The goal is the share of Ta replaced by Pb at which TaNbC (P3m1) has a lattice parameter c of 5.012 Å, to within 0.009 Å. Runs use PET-OMat-S in UPET. Runs are restricted to 0, 11.11, 16.67 and 25 %, and no other settings can be requested.

The first run, at 16.67 %, gives 5.089 Å. Too high, but one run alone gives no direction. A second run at 25 % gives 5.122 Å. The result moved away from the target, and the next run goes the other way, to 0 %. It gives 4.995 Å. The target is bracketed by 0 % and 16.67 %. Running at 11.11 % yields 5.040 Å. Neither 0 % nor 11.11 % gives a result within the tolerance, although the target 5.012 Å lies between them and no setting lies in between. Of the two, 0 % is closer, with 4.995 Å. A linear estimate places the target at about 4.2 %.